This section finds the thickness of a film with (100) faces that gives SnO2 (rutile) a mean nearest-neighbour distance of 2.046 Å, within 0.001 Å. All runs used PBE+D3(BJ) as implemented in CP2K. Only 4.8, 7.2, 9.7 and 12.1 Å are available as settings for the runs.

The first run, at 12.1 Å, gives 2.070 Å. Since the first run used an extreme setting and came out too high, the search could only continue in one direction. 7.2 Å was next and gave 2.060 Å. The step was in the right direction but too short. A run at 4.8 Å gives 2.046 Å. This meets the target within the tolerance. The search required three runs.